At which strain along [001] under uniaxial stress does WMoSn2Se8 (Imm2) have a mean nearest-neighbour distance of 2.6246 Å, to within 0.0010 Å? Calculations with r2SCAN+rVV10 in VASP are used to answer this. At present, the calculations can be carried out at -2.4, -1.2, 0 and +2.4 % only.

The first run, at 0 %, gives 2.6322 Å.

Our value at this stage is too high, and stretching a crystal usually moves its atoms apart. The next setting is therefore −2.4 %, with a result of 2.6130 Å.

Next, −1.2 % is chosen as the setting nearest to −1.0 %, where a straight line through the last two runs meets the target. It gives 2.6246 Å.

Here the result falls within the tolerance around the target 2.6246 Å, and the search ends.